Calculations with RPBE+D3 in GPAW 26.7.0 are used to find, among 11 crystals that contain gallium, a crystal with a formation energy of -0.7487 eV/atom, within 0.0800 eV/atom. The candidates are treated one at a time. Previous calculations have established the mean nearest-neighbour distance of each candidate. The table below presents these values.

```
candidate           mean nearest-neighbour distance (Å)
AlGaO3 (R3c)                                      1.907
GaP (zinc blende)                                 2.392
GaInSb2 (P3m1)                                    2.728
GaP (rock salt)                                   2.580
GaP (R-3m)                                        2.311
GaSe (zinc blende)                                2.670
Al2GaInO6 (R3)                                    1.931
Al2GaInSe6 (P1)                                   2.409
AlGaSe3 (Cc)                                      2.392
GaSe (P6_3/mmc)                                   2.476
GaTlTeSe (R3m)                                    2.677
```

In selecting candidates, use is made of the observation, based on earlier results for crystals that contain gallium, that a larger mean nearest-neighbour distance is mostly associated with a higher formation energy.

The first candidate is AlGaO3, with a formation energy of -2.3173 eV/atom. Since the result falls short of the target, the next candidate is chosen with a larger mean nearest-neighbour distance. This is GaSe (P6_3/mmc), with a mean nearest-neighbour distance of 2.476 Å, and its calculation yields -0.6245 eV/atom. A linear estimate from the last two results puts the target near a mean nearest-neighbour distance of 2.434 Å. The closest remaining candidate is Al2GaInSe6 (2.409 Å), which yields -0.7397 eV/atom. The result matches the target of -0.7487 eV/atom within the tolerance, so this crystal is identified as the one sought.